Here we search among 11 single layers that contain selenium for a crystal with a density of states near the Fermi level of 0.439 states/eV per atom, give or take 0.009 states/eV per atom. Each candidate is calculated separately with vdW-DF-C09 in SIESTA. For each candidate we also know the mean nearest-neighbour distance from previous calculations. These values are collected in the following table.

| candidate | mean nearest-neighbour distance (Å) |
|---|---|
| TaSnSe4 | 2.628 |
| TaSeS | 2.515 |
| TiWSe4 | 2.555 |
| Mo3SnSe8 | 2.601 |
| HfWSe4 | 2.596 |
| SrSbSe2Br | 2.898 |
| ReSeS | 2.437 |
| ZrWSe4 | 2.600 |
| GaSbTeSe2 | 2.721 |
| VWSe4 | 2.519 |
| ZrTeSe | 2.754 |

Earlier results for single layers that contain selenium show that those with a larger mean nearest-neighbour distance mostly have a lower density of states near the Fermi level, and we can use this to guide our choice. A first calculation for TaSeS gives 0.815 states/eV per atom. The result is too high. Following our rule, we turn to SrSbSe2Br, which has a larger mean nearest-neighbour distance of 2.898 Å, and obtain 0.380 states/eV per atom. Since the result is too low, the next candidate should have a smaller mean nearest-neighbour distance. ZrTeSe, at 2.754 Å, gives 0.236 states/eV per atom. For ZrTeSe the rule of thumb fails, since the value moved away from the target. We keep in mind that the mean nearest-neighbour distance is not all that counts and continue. Since the result is too low, the next candidate should have a smaller mean nearest-neighbour distance. HfWSe4, at 2.596 Å, gives 0.509 states/eV per atom. Estimate by straight line: mean nearest-neighbour distance ≈ 2.637 Å. Next TaSnSe4 (2.628 Å): 0.443 states/eV per atom. That is close enough to 0.439 states/eV per atom, which makes this crystal the one we wanted. We needed five runs to find it.